In this exercise we ask at which share of Cl replaced by Br the volume per atom of HfTiN2Cl2 (P2_1/m) reaches 18.4 Å³, within 0.1 Å³. We answer it with SevenNet-0+D3(BJ) calculations in SevenNet. Only the settings 0, 25, 50, 75 and 100 % are open to us, so we work with these.

At 100 %, the first calculation gives 19.3 Å³. We began at one end of the range and got a value above the target. The search can only continue in one direction now. Trying 75 % gives 18.9 Å³. A linear estimate from the last two runs puts the target at roughly 44 %. The nearest setting we can use is 50 %, which gives 18.6 Å³. Drawing a straight line through the last two points, we expect the target near 33 %. We run the closest setting, 25 %, and get 18.4 Å³. That is within the tolerance of the target, so no further runs are needed.